We look for a crystal with a Young's modulus of 93 GPa, within 3 GPa, among 13 crystals that contain sulfur, calculating one candidate after another with PET-OMat-S in UPET 0.3.1.

Previous calculations supply the mean nearest-neighbour distance of all the candidates, gathered in the table below.

| candidate | mean nearest-neighbour distance (Å) |
|---|---|
| Zn3Al3As2PS3 (Cm) | 2.36 |
| Pd4Te3S5 (R3) | 2.48 |
| IrTeS (Cm) | 2.48 |
| Pb4Te2SeS (C2/m) | 3.11 |
| Rb2Pt3Se2S2 (Fmm2) | 2.70 |
| Zn4TeSeS2 (P3m1) | 2.43 |
| ReW2S6O3 (Cmmm) | 2.14 |
| Zn3CdTe3S (Pm) | 2.57 |
| Sr3Ru2S7 (C2/m) | 2.52 |
| Cd2TeS (P-4m2) | 2.67 |
| PtSn3Se2S6 (R-3m) | 2.51 |
| Cd5Se2S3 (I-4m2) | 2.61 |
| Zn3Hg2S5 (R3m) | 2.41 |

Looking at earlier results for crystals that contain sulfur, a larger mean nearest-neighbour distance generally comes with a lower Young's modulus. This trend, limited to crystals that contain sulfur, shapes the search. For Pb4Te2SeS, the first crystal calculated, the Young's modulus is 57 GPa. The last result is too low. Going to a smaller mean nearest-neighbour distance means Rb2Pt3Se2S2, with 2.70 Å, and its result is 12 GPa. The result for Rb2Pt3Se2S2 moved away from the target, against the rule of thumb, so the mean nearest-neighbour distance is not all that counts. The search goes on. Since the value is below the target, a crystal with a smaller mean nearest-neighbour distance comes next. ReW2S6O3, whose mean nearest-neighbour distance is 2.14 Å, yields 144 GPa. A straight line through the last two results puts the target at a mean nearest-neighbour distance of about 2.36 Å. The nearest of the remaining candidates is Zn3Al3As2PS3, at 2.36 Å, and it gives 95 GPa. This crystal is the one the search set out to find.